One candidate at a time, r2SCAN+SOC calculations in VASP 6.6.1 give the density of 13 crystals that contain nitrogen, with the aim of reaching 8.349 g/cm³ within 0.400 g/cm³.

Each candidate's mean atomic mass is known beforehand and is shown in the following table.

<table>
<tr><th>candidate</th><th>mean atomic mass (u)</th></tr>
<tr><td>HfMoN2 (P-6m2)</td><td>76</td></tr>
<tr><td>YN (rock salt)</td><td>51</td></tr>
<tr><td>GaN (rock salt)</td><td>42</td></tr>
<tr><td>InN (rock salt)</td><td>64</td></tr>
<tr><td>InN (zinc blende)</td><td>64</td></tr>
<tr><td>HfTi4CN4 (R3m)</td><td>44</td></tr>
<tr><td>ZrMoN2 (P-6m2)</td><td>54</td></tr>
<tr><td>Sc2AlInN4 (P4/mmm)</td><td>36</td></tr>
<tr><td>AlB2PN2 (P3m1)</td><td>18</td></tr>
<tr><td>GaB2PN2 (P3m1)</td><td>25</td></tr>
<tr><td>NaSeCN (R3m)</td><td>32</td></tr>
<tr><td>NaCNO (R3m)</td><td>16</td></tr>
<tr><td>HfN (rock salt)</td><td>96</td></tr>
</table>

Among crystals that contain nitrogen, a higher mean atomic mass has mostly gone with a higher density in earlier results, and the search uses this as a guide.

The first candidate is GaB2PN2, and its density comes out as 4.256 g/cm³. This is below the target, and ZrMoN2 is chosen next for its higher mean atomic mass of 54 u. It yields 8.142 g/cm³. This crystal is the one that was looked for, and the search ends after two runs.